Here is the question. At which biaxial strain in the (10-10) plane does the density of Cs2PtC2 (P-3m1) reach 5.38 g/cm³, within 0.01 g/cm³? We answer it with PBE calculations in Quantum ESPRESSO. Nothing between the listed points is computed. The available settings are -2.25, -1.5, -0.75 and 0 %.

We start at -2.25 %. The result is 5.51 g/cm³. Right now we are too high. From physics, stretching a crystal usually lowers its density. So the next run should use -0.75 %. That run gives 5.43 g/cm³.

Draw a straight line through the last two runs. It hits the target at about +0.19 %. The nearest setting we can use is 0 %, and it gives 5.38 g/cm³. This meets the target 5.38 g/cm³ within the tolerance. No more runs are needed.

This table puts every run from the text in one place. It keeps the order in which they ran.

| strain (%) | density (g/cm³) |
|---|---|
| -2.25 | 5.51 |
| -0.75 | 5.43 |
| 0 | 5.38 |